Question: which of 12 crystals that contain cadmium has a Debye temperature of 151.41 K, within 7.00 K? The Debye temperature is calculated with PET-OMAD-S in UPET 0.3.1, one candidate at a time.

Table: mean nearest-neighbour distance for each candidate, from earlier calculations.

```json
[
  {"candidate": "MgZn8CdSe10", "structure": "Pm", "mean nearest-neighbour distance (Å)": 2.4509},
  {"candidate": "BeCdSeS", "structure": "Pmm2", "mean nearest-neighbour distance (Å)": 2.2719},
  {"candidate": "Cd3SnTe2Se2", "structure": "C2/m", "mean nearest-neighbour distance (Å)": 2.8366},
  {"candidate": "Cd3SnTe4", "structure": "Imma", "mean nearest-neighbour distance (Å)": 3.0029},
  {"candidate": "Cd3HgTe3S", "structure": "Pm", "mean nearest-neighbour distance (Å)": 2.6694},
  {"candidate": "Mg4CdS5", "structure": "R3m", "mean nearest-neighbour distance (Å)": 2.4528},
  {"candidate": "Be5CdTe3S3", "structure": "P3m1", "mean nearest-neighbour distance (Å)": 2.2454},
  {"candidate": "CdHgS2", "structure": "Cm", "mean nearest-neighbour distance (Å)": 2.5291},
  {"candidate": "MgCdGe2O6", "structure": "R3", "mean nearest-neighbour distance (Å)": 1.9313},
  {"candidate": "Mg2ZnCd2HgTe6", "structure": "P1", "mean nearest-neighbour distance (Å)": 2.7326},
  {"candidate": "Cd8TeSe3S4", "structure": "P3m1", "mean nearest-neighbour distance (Å)": 2.5630},
  {"candidate": "Na6CdI8", "structure": "Fm-3m", "mean nearest-neighbour distance (Å)": 3.0998}
]
```

Earlier results for crystals that contain cadmium show that those with a larger mean nearest-neighbour distance mostly have a lower Debye temperature. This guides the choice.

First candidate: Mg4CdS5, with 294.18 K. The value exceeds the target, so the choice moves to a larger mean nearest-neighbour distance. Cd3SnTe2Se2 (2.8366 Å) gives 207.74 K. A straight line through the last two results puts the target at a mean nearest-neighbour distance of about 3.0867 Å. Of those left, Na6CdI8 (3.0998 Å) is nearest and gives 152.91 K. This is the crystal sought, and the search stops here after three runs.